**Films that contain tellurium: a search by ionisation energy**

Among 12 films that contain tellurium, we want one whose ionisation energy comes to 5.204 eV, within 0.080 eV. The calculations use PBE in the unnamed code, one candidate at a time. Earlier calculations give us the mean nearest-neighbour distance of every candidate, listed here:

```
candidate,crystal structure,film,mean nearest-neighbour distance (Å)
SnPbTe2(010),C2/m,11.5 Å,3.103
CaTiTeO2(11-20),P3m1,7.3 Å,2.106
Fe2TeO6(001),P4_2/mnm,17.9 Å,1.910
Na4MgTe2Cl2(100),I4/mmm,8.8 Å,2.787
K2SiPbTe4(010),C2/m,6.3 Å,2.899
AlAgTe2(11-20),R-3m,4.1 Å,2.637
Cd2TeSe(110),–,"9 Å, Te at the surface",2.670
Zn2Cd2Te3Se(11-20),R3m,11.1 Å,2.646
CdHgTeS(11-20),R3m,8.9 Å,2.583
Ge2Sb2Te5(010),Cm,6.1 Å,2.767
Rb2NiTe2(010),Immm,8.2 Å,2.909
PtTeSe(11-20),P3m1,3.9 Å,2.524
```

We can use a trend seen in earlier results for films that contain tellurium. Those with a larger mean nearest-neighbour distance mostly have a lower ionisation energy, which tells us where to look.

1. The first candidate is Zn2Cd2Te3Se(11-20), which gives 5.310 eV.
2. Too high. So we look for a larger mean nearest-neighbour distance and choose Cd2TeSe(110), at 2.670 Å. Its result is 5.239 eV.

That is the crystal we wanted. The search ends here.